We have 11 crystals that contain aluminium and want one with an effective hole mass of 0.615 mₑ, within 0.070 mₑ. The effective hole mass is calculated for one candidate at a time, with PBEsol using SIESTA. The crystal structures were relaxed beforehand with r2SCAN, a different method from the one used for these values.

Each candidate's band gap has been calculated before, and the values are summarised below.

| candidate | band gap (eV) |
|---|---|
| NbAlPb2O6 (Pmm2) | 1.6 |
| ScAlIn2N4 (I-4m2) | 0.8 |
| ScAlO3 (R3c) | 4.6 |
| Sc2Al3InN6 (C2/m) | 2.0 |
| ScAl2Ga3N6 (P-4m2) | 2.4 |
| Al6Sb4AsP (Pm) | 0.6 |
| Sc3Al2InN6 (P1) | 1.3 |
| AlGa3TlP5 (R3m) | 0.6 |
| La2YAlO6 (C2/m) | 3.9 |
| BaHfAl2O6 (P4/mmm) | 2.0 |
| Al2O3 (Pna2_1) | 5.0 |

For crystals that contain aluminium, a larger band gap has mostly gone together with a larger effective hole mass in earlier results. We use this to decide which candidate to try.

Our first choice is ScAl2Ga3N6, and its effective hole mass turns out to be 0.795 mₑ. Too high. Sc2Al3InN6, with a smaller band gap of 2.0 eV, comes next. It yields 0.601 mₑ. Since the result lies within the tolerance of the target, this is the crystal we were searching for.